Searching crystals that contain indium for a target elastic constant C33

The aim was to find, among 14 crystals that contain indium, a crystal with an elastic constant C33 of 86 GPa within 9 GPa. Calculations used SevenNet-0 in SevenNet 0.13.0, one candidate after another. The table below lists the volume per atom of each candidate from earlier calculations.

```
candidate    structure  volume per atom (Å³)
ScZnInO4           R3m                13.065
AlGa3In2As6       P3m1                25.654
Sc6InN7           R-3m                11.663
AlIn6As7         I-4m2                28.665
AlInSbN            R3m                22.040
GaInSe3       P6_3/mmc                25.807
Y2AlInO6            R3                12.484
Mg2GaIn3O8        R-3m                12.709
GaIn3Sb2P2         R3m                29.616
ScAl2InO6        P-3m1                10.945
Al2GaIn2P5         R3m                22.954
AlInO3            R-3c                10.330
In2Pd              R3m                21.134
Al2In2SbAs3        R3m                27.923
```

Among crystals that contain indium, a larger volume per atom mostly goes with a lower elastic constant C33, according to earlier results. This trend guided the search. The first candidate is ScZnInO4. Its elastic constant C33 is 202 GPa. The value is too high. The next candidate, Al2GaIn2P5, has a larger volume per atom of 22.954 Å³ and gives 120 GPa. The linear estimate for the volume per atom is 27.054 Å³. Among those left, Al2In2SbAs3 is closest, at 27.923 Å³. Its value is 89 GPa. The result lies within the tolerance. This crystal is the one sought for a target of 86 GPa, found after three runs.